Using r2SCAN in VASP, we calculate the mean nearest-neighbour distance of 10 crystals of 5 elements one at a time until one reaches 2.2777 Å, within 0.0300 Å.

We already know the mean atomic mass of every candidate, as the table shows.

```
candidate      structure  mean atomic mass (u)
K3Ta2NbB2O12        Amm2                    39
Hf2Nb2PC2N        I4/mmm                    76
ZnCd3HgTe4Se        C222                   119
KSrZrNbO6       P4_2/mmc                    41
RbKSn8P6O24           R3                    41
Cu2HgGeTe2S2        Fmm2                    90
Ga4In2SbAs3P2         P1                    76
Al2Ga3InSb3N3       P31m                    65
BaSrZrNbO6         F-43m                    51
Mg2ZnCdSe2S2          Cm                    56
```

Among crystals of 5 elements, a higher mean atomic mass mostly goes with a larger mean nearest-neighbour distance, according to earlier results. This guides our next pick. Our first choice, RbKSn8P6O24, yields 1.7182 Å. The result falls short, so we pick Cu2HgGeTe2S2, whose mean atomic mass is higher at 90 u. We obtain 2.4229 Å. The value is too high. Next comes Hf2Nb2PC2N, whose mean atomic mass of 76 u is lower, and it gives 2.2593 Å. So this is the crystal we want. The search takes three runs in total.